A crystal with the wanted Young's modulus among crystals of two elements

Task: among 12 crystals of two elements, locate one whose Young's modulus lies within 10 GPa of 93 GPa. Each candidate gets its own PBEsol calculation in Quantum ESPRESSO. Earlier calculations supply the volume per atom of the candidates. They appear in the following table.

```json
[
  {"candidate": "RuSe2", "structure": "Pnnm", "volume per atom (Å³)": 17.921},
  {"candidate": "AlN", "structure": "R3m", "volume per atom (Å³)": 10.496},
  {"candidate": "LaSc3", "structure": "Cu3Au type", "volume per atom (Å³)": 26.242},
  {"candidate": "GaIr", "structure": "CsCl type", "volume per atom (Å³)": 13.742},
  {"candidate": "ZrAl3", "structure": "Cu3Au type", "volume per atom (Å³)": 16.843},
  {"candidate": "RuGe", "structure": "CsCl type", "volume per atom (Å³)": 13.489},
  {"candidate": "PtSi", "structure": "wurtzite", "volume per atom (Å³)": 18.824},
  {"candidate": "In2Ge", "structure": "antifluorite", "volume per atom (Å³)": 25.630},
  {"candidate": "Li3P", "structure": "Fm-3m", "volume per atom (Å³)": 12.796},
  {"candidate": "YAg2", "structure": "I4/mmm", "volume per atom (Å³)": 20.494},
  {"candidate": "HfOs", "structure": "CsCl type", "volume per atom (Å³)": 16.756},
  {"candidate": "VFe", "structure": "CsCl type", "volume per atom (Å³)": 11.441}
]
```

For crystals of two elements, earlier results link a larger volume per atom to a lower Young's modulus in most cases. That guides which candidate comes next. First candidate: HfOs. Its Young's modulus comes out at 323 GPa. Too high. We pick LaSc3 with a larger volume per atom of 26.242 Å³ and obtain 43 GPa. We fit a straight line to the last two results and find a volume per atom of about 24.548 Å³. Among the rest, In2Ge (25.630 Å³) is nearest. It gives 12 GPa. The value for In2Ge drifts away from the target. The volume per atom guides the search only in part, and we proceed. We need a higher value and turn to YAg2, with a smaller volume per atom of 20.494 Å³. It returns 90 GPa. The result meets the target of 93 GPa, so this crystal is the answer.